Which of 14 crystals that contain magnesium had a minimum direct gap of 3.597 eV, within 0.100 eV? To find out, we calculated the minimum direct gap of one candidate at a time, using TPSS in VASP. We began by looking up the formation energy of each candidate, which earlier calculations had already provided. These values are collected here.

```
candidate    structure  formation energy (eV/atom)
Na2Mg2SbP         P4mm                      -0.596
Mg2AlAgSe4       I-42m                      -0.973
MgSnAsP     I2_12_12_1                      -0.360
Mg4Ta2S9         P-3c1                      -1.176
MgPb2TeO6        Fm-3m                      -1.546
Sr2MgTeO6        Fm-3m                      -2.385
MgPb2Se2S         P3m1                      -0.832
MgSiAs2          I-42d                      -0.341
Mg4Ta2O9         P-3c1                      -2.885
MgHgTeSe           R3m                      -0.643
MgCd2Se2S         P3m1                      -0.815
MgGeN2            P3m1                      -0.437
MgSn2TeO6        Fm-3m                      -1.441
MgSe            P6_3mc                      -1.341
```

Among crystals that contain magnesium, a higher formation energy had mostly gone together with a smaller minimum direct gap in earlier results. This pattern helped us decide which candidate to try. We began with MgPb2Se2S and obtained a minimum direct gap of 0.780 eV. This was too low, so next we chose a crystal with a lower formation energy: Sr2MgTeO6, whose formation energy is -2.385 eV/atom. It gave 2.548 eV. We were below the target. Following the rule of thumb, we tried Mg4Ta2O9, whose formation energy of -2.885 eV/atom is lower. The result was 4.310 eV. After three runs, the search ended without finding the crystal. The results, together with the rule we followed, put its formation energy between -2.885 eV/atom and -2.385 eV/atom. None of the remaining candidates lay in that window. The nearest value we obtained was 4.310 eV, for Mg4Ta2O9.